**Finding the biaxial strain in the (001) plane that gives ZnAlGaO4 (Imma) a chosen band gap**

The question for ZnAlGaO4 (Imma) is at which biaxial strain in the (001) plane its band gap reaches 3.082 eV, within 0.010 eV. We answer it with PBEsol calculations in VASP. We cannot choose the setting freely, because runs are possible only at -2.4, -1.2, 0, +1.2 and +2.4 %.

The search begins at 0 %, where the value is 3.139 eV. This value lies above the target. One run alone does not tell us in which direction to go, so we try +2.4 % next and obtain 3.010 eV.

The linear estimate from the last two runs is about +1.1 %. The nearest available setting is +1.2 %, and there the value is 3.085 eV. This is within the tolerance of the target, so the search ends here.